# Tuning the electron affinity of CdCl2 (P-4m2) by number of layers

The target is an electron affinity of 4.21 eV for CdCl2 (P-4m2), with an accepted deviation of 0.02 eV. The required number of layers is found from a series of PBE+D3 calculations in Quantum ESPRESSO. These calculations were performed on structures that had already been relaxed at the r2SCAN+D3(BJ) level. No setting other than 1, 2, 3 and 5 layers can be used in a run.

The search is started at 5 layers, where 4.66 eV is found. With the first run made at a limit of the range and its value too high, settings on only one side are left for consideration. 3 layers is selected next. The result is 4.57 eV. Since the last change brought the value closer but not yet to the target, a run at 2 layers, beyond the previous setting, is carried out and yields 4.46 eV. The direction of the last step was correct, but its size was too small. A further step to 1 layer gives 4.20 eV. The search therefore ends, the target of 4.21 eV having been reached within the tolerance after four runs.